### Search for a target minimum direct gap among crystals of space group P3m1 that contain nitrogen

This section identifies which of 9 crystals of space group P3m1 that contain nitrogen has a minimum direct gap of 1.6 eV, within 0.1 eV. The minimum direct gap is calculated for one candidate at a time with PBE in SIESTA. The crystal structures were relaxed beforehand with PBEsol.

The table below lists the candidates together with their known mean atomic mass.

```json
[
  {"candidate": "Sc2AlGa3N6", "mean atomic mass (u)": 34},
  {"candidate": "YSc3Ga2N6", "mean atomic mass (u)": 37},
  {"candidate": "AlIn4BN6", "mean atomic mass (u)": 48},
  {"candidate": "AlGa5N6", "mean atomic mass (u)": 38},
  {"candidate": "GaAl3N4", "mean atomic mass (u)": 26},
  {"candidate": "Al4GaBN6", "mean atomic mass (u)": 23},
  {"candidate": "GaInN2", "mean atomic mass (u)": 53},
  {"candidate": "ScInN2", "mean atomic mass (u)": 47},
  {"candidate": "Sc2Ga3BiN6", "mean atomic mass (u)": 49}
]
```

In earlier work on crystals of space group P3m1 that contain nitrogen, crystals with a higher mean atomic mass were mostly found to have a smaller minimum direct gap. The search uses this tendency to select candidates.

The search begins with GaAl3N4, whose minimum direct gap comes out as 3.5 eV.

As the result exceeds the target, the next candidate has a higher mean atomic mass. This is ScInN2, at 47 u, which gives 1.6 eV.

This crystal is therefore the one sought, and the search ends.